Which of the crystals of three elements reaches the target Fermi velocity

Among 15 crystals of three elements, we look for a Fermi velocity of 1.9 ×10⁵ m/s, within 0.4 ×10⁵ m/s, and run vdW-DF-C09 in SIESTA on one candidate at a time. The following table collects the mean nearest-neighbour distance of the candidates, taken from earlier calculations.

| candidate | mean nearest-neighbour distance (Å) |
|---|---|
| CaHfPt2 (Amm2) | 2.767 |
| TiNi2Sn (Heusler) | 2.625 |
| YInAu2 (Heusler) | 2.988 |
| TiGaNi2 (Heusler) | 2.528 |
| NiAuBi2 (P-3m1) | 2.740 |
| TaVC (P3m1) | 2.086 |
| LaHfPt2 (Amm2) | 2.853 |
| YZrHf2 (P-6m2) | 3.131 |
| ZnSnS2 (P4/mmm) | 2.716 |
| LiMg2Ga (Heusler) | 2.881 |
| Ga2InCu (P4/mmm) | 2.905 |
| MgZnAg2 (Heusler) | 2.765 |
| InNiAu2 (P4/mmm) | 2.850 |
| MnAlCo2 (Heusler) | 2.445 |
| Fe2GeP (P-6m2) | 2.296 |

The choice follows a trend in earlier results for crystals of three elements: a larger mean nearest-neighbour distance usually comes with a higher Fermi velocity.

ZnSnS2 comes first and gives 7.8 ×10⁵ m/s. The result exceeds the target. We therefore pick Fe2GeP, whose mean nearest-neighbour distance is smaller at 2.296 Å, and obtain 2.1 ×10⁵ m/s. This crystal is the one the search looks for, so it ends here.